Among 9 crystals of space group Fm-3m that contain fluorine, a crystal with a lattice parameter a of 8.27 Å, within 0.02 Å, was sought. Candidates were calculated one after another with SCAN in GPAW 26.7.0. Each candidate was listed with its mean atomic mass, which was known beforehand.

| candidate | mean atomic mass (u) |
|---|---|
| Tl2SiF6 | 61 |
| Cs2SiF6 | 45 |
| K2SiF6 | 24 |
| Na3TlF6 | 39 |
| Na3GaF6 | 25 |
| In2SiF6 | 41 |
| Na3YF6 | 27 |
| Na3ScF6 | 23 |
| Na3InF6 | 30 |

For crystals of space group Fm-3m that contain fluorine, earlier results showed that the lattice parameter a was mostly larger where the mean atomic mass was higher. The search made use of this. The first candidate was Cs2SiF6, with a lattice parameter a of 8.87 Å. This was too high, so a crystal with a lower mean atomic mass came next: Na3ScF6, with 23 u. It gave 8.26 Å. This crystal was the one sought, and no further candidates were examined.